# Selection of a crystal with a prescribed effective electron mass from crystals that contain calcium

Out of 11 crystals that contain calcium, the search looks for one with an effective electron mass of 0.31 mₑ ± 0.01 mₑ. Each candidate is calculated in turn with rev-vdW-DF2 in CP2K. Earlier calculations give the following values of band gap for the candidates.

```
candidate    structure  band gap (eV)
Cs2Ca2BrCl5       Cmmm          4.963
CaSe         rock salt          1.954
SrCaBrN           P2/m          2.026
SrCaAsI           Pmm2          0.591
CaF2          fluorite          7.029
CaO          rock salt          3.669
SrCaBr3Cl          R3m          4.071
CaSb2O6          P-31m          2.122
SrCaBrCl3          R3m          4.623
CaAlSiH           P3m1          0.378
CaZn2P2          P-3m1          0.892
```

Earlier results for crystals that contain calcium show that those with a larger band gap mostly have a larger effective electron mass. This guides the choice of the next candidate.

1. For SrCaAsI, the first crystal calculated, the effective electron mass is 0.25 mₑ.
2. Too low, so the search moves to a larger band gap. CaSe, with 1.954 eV, gives 0.38 mₑ.
3. On a straight line through the last two points, the target corresponds to a band gap of approximately 1.220 eV. The nearest remaining crystal, CaZn2P2 (0.892 eV), gives 0.31 mₑ.

The search therefore ends with this crystal, having required three runs in total.